**Matching a required effective electron mass among crystals of four elements**

An effective electron mass of 1.35 mₑ, within 0.03 mₑ, is the target for a search among 12 crystals of four elements. The calculations use PBE in ABINIT, one candidate after another.

Each candidate's band gap, as found in earlier calculations, appears in the table below.

```
candidate   structure  band gap (eV)
HfTiPb2O6         R3m            2.7
KAgPdBr4         Pmmm            0.8
AlGaInP3         Imm2            1.3
Sc3AlGa2N6       P3m1            2.6
Li2PbTeO6          R3            1.0
Rb2SnI4Br2       Imm2            0.4
K2TaNbO6         P4mm            1.6
YSc2InN4         P4mm            0.5
AlGa2In2P5        R3m            0.8
TiSnPb2O6         R3m            2.6
Ga7InAs3P5         Cm            0.8
Ba2TaBiO6         R-3            2.7
```

Among crystals of four elements, a larger band gap has mostly gone with a larger effective electron mass in earlier results, and the search uses this as a guide.

The first candidate is Li2PbTeO6, with an effective electron mass of 0.48 mₑ. The result is too low. A crystal with a larger band gap follows, HfTiPb2O6 at 2.7 eV, and gives 1.35 mₑ. The result lies within the tolerance, so this crystal is the one sought. The search took two runs.